# Crystals of space group R3m selected by their maximum zone-centre phonon frequency without LO shift

One by one, 14 crystals of space group R3m are calculated with PET-OMat-S+D3(BJ) in UPET 0.3.1, with the goal of finding a maximum zone-centre phonon frequency without LO shift of 418 cm⁻¹ within 8 cm⁻¹. Earlier calculations give the mean nearest-neighbour distance of each candidate, as listed in the following table.

| candidate | mean nearest-neighbour distance (Å) |
|---|---|
| Al7Sb3As4 | 2.507 |
| Cd2AsI | 2.682 |
| Mg2AsI | 2.603 |
| Ga7Sb3As4 | 2.508 |
| Al5BiSb4 | 2.671 |
| Bi2Sb2Se3S3 | 2.783 |
| BaTiO3 | 2.065 |
| Ga4Se3S | 2.440 |
| ScSb3Te4Se2 | 2.898 |
| In5SbP4 | 2.573 |
| Ga4TeSe2S | 2.470 |
| GaInTeSe | 2.652 |
| In7Sb3As4 | 2.694 |
| BiSb3Te3Se3 | 2.947 |

The choice of candidates is guided by earlier results for crystals of space group R3m, in which a larger mean nearest-neighbour distance usually came with a lower maximum zone-centre phonon frequency without LO shift.

1. For BiSb3Te3Se3, the first candidate, the calculated maximum zone-centre phonon frequency without LO shift is 188 cm⁻¹.
2. As the value is too low, the next candidate should have a smaller mean nearest-neighbour distance. For Ga4Se3S, with 2.440 Å, the calculation gives 320 cm⁻¹.
3. Being below the target, this result leads us to BaTiO3, which has a smaller mean nearest-neighbour distance of 2.065 Å. The calculation returns 528 cm⁻¹.

The search can be summarised briefly. Its guiding rule and the values found so far indicate a mean nearest-neighbour distance between 2.065 Å and 2.440 Å for the wanted crystal. No candidate left to try has a value in that window, and so the search concludes without a result. Across the three runs, the value nearest the mark was 320 cm⁻¹, obtained for Ga4Se3S.